### Target mean nearest-neighbour distance of La2ScFeO6 (P4/mmm): search over the pressure

We search for the pressure that gives La2ScFeO6 (P4/mmm) a mean nearest-neighbour distance of 2.046 Å within 0.003 Å. The mean nearest-neighbour distance is calculated with PBEsol in the unnamed plane-wave code. Only the settings 0, 5, 10 and 20 GPa are available for calculation.

At 0 GPa, the first run yields 2.077 Å.

The search has so far given a value that is too high. We used the fact that pressure usually brings the atoms closer together to choose the next setting. That setting is 10 GPa. The result is 2.045 Å.

This is within the tolerance. The search is complete.